We searched among 12 films that contain antimony for one with an ionisation energy of 5.41 eV, within 0.20 eV, calculating the ionisation energy with PBE in Quantum ESPRESSO for one candidate at a time. For each candidate, the band gap obtained in earlier calculations is given in the table below.

| candidate | crystal structure | film | band gap (eV) |
|---|---|---|---|
| SrZn2Sb2(11-20) | P-3m1 | 9.1 Å | 0.731 |
| CsSbF6(11-20) | R-3 | 4.1 Å | 5.329 |
| MgSb2O6(100) | P4_2/mnm | 4.7 Å | 1.696 |
| Ga5SbP4(100) | Imm2 | 4.0 Å | 1.717 |
| Al2SbAs(11-20) | P3m1 | 6.3 Å | 0.605 |
| PbSb2O6(11-20) | P-31m | 10.8 Å | 2.312 |
| InB2Sb3(100) | Imm2 | 7.9 Å | 0.273 |
| AlGa2SbAs2(11-20) | P3m1 | 8.4 Å | 0.952 |
| Al5Ga5In5Sb6As9(010) | – | 10 Å, Sb at the surface | 0.285 |
| SrIn2SbP(11-20) | P6_3mc | 4.4 Å | 0.520 |
| CaMg2Sb2(0001) | P-3m1 | 7.6 Å | 1.480 |
| GaIn2Sb3(100) | I-4m2 | 9.2 Å | 0.491 |

Earlier results for films that contain antimony link a larger band gap to a higher ionisation energy in most cases, and this tendency served as a guide in choosing among them. The initial calculation, for AlGa2SbAs2(11-20), gives 4.90 eV. The value falls short of the target, and we therefore selected CaMg2Sb2(0001), whose band gap of 1.480 eV is larger. Its calculation gives 4.04 eV. Contrary to the rule of thumb, the result for CaMg2Sb2(0001) moved away from the target, indicating that the band gap is not the sole factor, and the search continued with the remaining candidates. As the value lies below the target, the search continued with PbSb2O6(11-20), which has a larger band gap of 2.312 eV and gives 7.21 eV. A straight line through the last two results puts the target at a band gap of about 1.840 eV. Of those left, Ga5SbP4(100) comes nearest (1.717 eV), and it gives 5.42 eV. This crystal is therefore the one sought, and the search ended after four runs.